**Biaxial strain in the (0001) plane as a control parameter for the volume per atom of MgS (P3m1)**

The aim was to identify the biaxial strain in the (0001) plane at which MgS (P3m1) has a volume per atom of 23.24 Å³, within 0.04 Å³. To this end, r2SCAN calculations were carried out with the unnamed plane-wave code. No runs are possible at settings other than -1, 0, +1 and +2 %.

A first run at 0 % gave 22.69 Å³.

The value obtained so far was too low. Since stretching a crystal usually gives it more volume, the search moved to +2 %, which gave 23.23 Å³.

Agreement within the tolerance was thereby reached after two runs, and the search was ended.